## Finding the strain along [110] under uniaxial stress that gives Zr3SiO8 (P-43m) a chosen band gap

The band gap of Zr3SiO8 (P-43m) is to be brought to 3.59 eV, within 0.01 eV, by choosing the strain along [110] under uniaxial stress. PBEsol calculations in SIESTA are used. All structures were first relaxed with r2SCAN. The values were then calculated on these structures. Runs can be made at 0, +1.2, +2.4 and +3.6 % only.

The search starts at 0 %. This gives 3.78 eV. A result that is too high at an extreme setting leaves settings on one side only. The search therefore continued with +2.4 %. This run gave 3.59 eV. The result lies within the tolerance. No further runs were needed.